This work finds, by PBEsol calculations with Quantum ESPRESSO, the thickness of a film with (11-20) faces for which the mean nearest-neighbour distance of PdS (NiAs type) equals 2.406 Å to within 0.002 Å. Within this study, simulations are restricted to 5.4, 7.2, 9 and 10.8 Å.

At 5.4 Å, the initial calculation yields 2.395 Å. An initial calculation at the limit of the range gave a value below the target. Only settings in one direction are therefore left, and 9 Å follows with 2.416 Å. The results at 5.4 Å and 9 Å bracket the target. At 7.2 Å, between them, the value is 2.406 Å. This lies within the tolerance of the target, so the search ends after three runs.

Below, the runs appear in the order in which they were made.

| thickness (Å) | mean nearest-neighbour distance (Å) |
|---|---|
| 5.4 | 2.395 |
| 9 | 2.416 |
| 7.2 | 2.406 |